Screening crystals that contain yttrium by volume per atom

Which of these 11 crystals that contain yttrium has a volume per atom of 10.39 Å³, to within 0.40 Å³? We find out by calculating candidates one after another with PBEsol in VASP.

For reference, the known values of mean atomic mass are:

| candidate | structure | mean atomic mass (u) |
|---|---|---|
| Y2Sc2AlInN6 | Cm | 41 |
| YInB2N4 | Pmmm | 35 |
| YGaIn4N6 | P-3m1 | 58 |
| Y2ScTl9 | P-3m1 | 172 |
| YGa2InN4 | P3m1 | 50 |
| Y3GaN4 | P3m1 | 49 |
| TbYAl4 | P6/mmm | 59 |
| YScH6O6 | P-6 | 17 |
| LuYSc2O6 | P3m1 | 45 |
| Y3Sc2GaN6 | P3m1 | 43 |
| LaYO3 | R-3c | 55 |

The choice is guided by earlier results for crystals that contain yttrium, where a higher mean atomic mass usually came with a larger volume per atom.

1. Starting with LaYO3, we get a volume per atom of 15.11 Å³.
2. The result is above target, so a lower mean atomic mass is called for. YInB2N4 has 35 u and comes out at 10.54 Å³.

This crystal fits the requirement, which wraps up the search after two runs.